The aim is to find which of 14 crystals of space group Cm that contain arsenic has a maximum zone-centre phonon frequency without LO shift of 283.7 cm⁻¹, within 20.0 cm⁻¹. The maximum zone-centre phonon frequency without LO shift is calculated for one candidate at a time, with PET-OMat-S in UPET. Earlier calculations give the bulk modulus of every candidate. These values are collected in the table below.

| candidate | bulk modulus (GPa) |
|---|---|
| AlIn4BAs5P | 58 |
| Ga2InSbAs2 | 50 |
| Al5Ga3As5N3 | 76 |
| TaNb3Sb2As2 | 145 |
| Al2In3As4P | 57 |
| TaNb5As3P3 | 176 |
| TiAlIn4As5P | 54 |
| Bi3As | 38 |
| B3SbAsP | 123 |
| GaIn5As6 | 50 |
| AlIn4As5 | 51 |
| AlGa5As3P3 | 67 |
| Al3Ga3As4P2 | 68 |
| HfCrAs4 | 121 |

Among crystals of space group Cm that contain arsenic, a higher bulk modulus mostly goes with a higher maximum zone-centre phonon frequency without LO shift, as earlier results show. The search uses this to choose the next candidate.

The search starts with TaNb5As3P3, which gives 384.1 cm⁻¹. Since the result is too high, TaNb3Sb2As2 is chosen next for its lower bulk modulus of 145 GPa. It yields 269.6 cm⁻¹. This crystal is therefore the one that was sought.